Volume per atom of CdS (zinc blende) as a function of biaxial strain in the (001) plane

Task: find the biaxial strain in the (001) plane at which the volume per atom of CdS (zinc blende) reaches 24.649 Å³, within 0.030 Å³. Calculations with PBEsol in VASP. Runs are available only at -3.6, -2.4, -1.2 and 0 %.

Run 1, at -2.4 %: 24.448 Å³. The result is too low, and stretching a crystal usually gives it more volume. That points to -1.2 %, which was run next and gives 24.639 Å³. The result is close enough to 24.649 Å³. Search ends.